The goal is to find the share of Ru replaced by W that gives ZrRuSi (P-62m) a density of 8.84 g/cm³, within 0.20 g/cm³. Calculations with MACE-MPA-0 in MACE are used for this. The set of possible settings is 0, 33.3, 66.7 and 100 %, and no others can be run.

The first calculation is at 66.7 %. The result is 9.27 g/cm³. The first result is too high. It is not yet clear which way to go. To find out, a run at 33.3 % follows. It gives 8.43 g/cm³. The target of 8.84 g/cm³ cannot be met with the available settings. It lies between the results of the neighbours 33.3 % and 66.7 %. Both results are outside the tolerance. The nearest is 33.3 %, at 8.43 g/cm³. The target would be reached at about 50 % on a straight line between them.